**Screening crystals that contain magnesium for a chosen effective hole mass**

Let's find a crystal among 14 crystals that contain magnesium whose effective hole mass is 1.29 mₑ, within 0.07 mₑ. We run Quantum ESPRESSO with LDA on one candidate at a time. The geometry of each crystal comes from an earlier relaxation with PBEsol.

From earlier calculations, we already know the band gap of each candidate:

```json
[
  {"candidate": "Mg2ZnCd3Te6 (P31m)", "band gap (eV)": 1.08},
  {"candidate": "MgS (zinc blende)", "band gap (eV)": 3.22},
  {"candidate": "MgGeO3 (R-3)", "band gap (eV)": 3.91},
  {"candidate": "MgSe2O5 (C2/c)", "band gap (eV)": 3.25},
  {"candidate": "MgHgSe2 (P-4m2)", "band gap (eV)": 0.42},
  {"candidate": "MgZnO2 (I-42d)", "band gap (eV)": 1.98},
  {"candidate": "MgZnCd2Se2S2 (P3m1)", "band gap (eV)": 1.18},
  {"candidate": "MgZn2Cd3S6 (P3m1)", "band gap (eV)": 1.22},
  {"candidate": "MgSnO3 (R-3)", "band gap (eV)": 2.69},
  {"candidate": "Mg4H7F (Amm2)", "band gap (eV)": 3.62},
  {"candidate": "MgTi2GeO6 (R3)", "band gap (eV)": 1.55},
  {"candidate": "MgZrAl2O6 (P4/mmm)", "band gap (eV)": 1.94},
  {"candidate": "SrMgSe2 (R-3m)", "band gap (eV)": 2.12},
  {"candidate": "Mg2GeO4 (spinel)", "band gap (eV)": 3.23}
]
```

To choose the next candidate, we lean on earlier results for crystals that contain magnesium, which show that those with a larger band gap mostly have a larger effective hole mass. The first candidate is Mg2GeO4, which gives 0.90 mₑ. As the result falls short of the target, Mg4H7F, with a larger band gap of 3.62 eV, is calculated next and gives 1.26 mₑ. That settles it: this is the crystal we were looking for, found after two runs.